# Adjustment of pressure to obtain a given volume per atom in Ta2Nb2CN3 (P4/mmm)

At which pressure does the volume per atom of Ta2Nb2CN3 (P4/mmm) come to 10.756 Å³, within a tolerance of 0.010 Å³? This is established through calculations with PET-OMat-S using UPET 0.3.1. Only the settings 0, 2, 4, 6 and 8 GPa are accessible to calculation.

The starting point is 0 GPa, which gives 11.022 Å³. It is known that pressure lowers the volume per atom. As the value at this stage is too high, the search proceeds to 4 GPa, which gives 10.880 Å³. Drawing a straight line through the two most recent runs gives an estimate of about 7.5 GPa. Of the available settings, 8 GPa lies nearest, and the run there gives 10.750 Å³. The result is therefore close enough to the target of 10.756 Å³, and the search ends after three runs.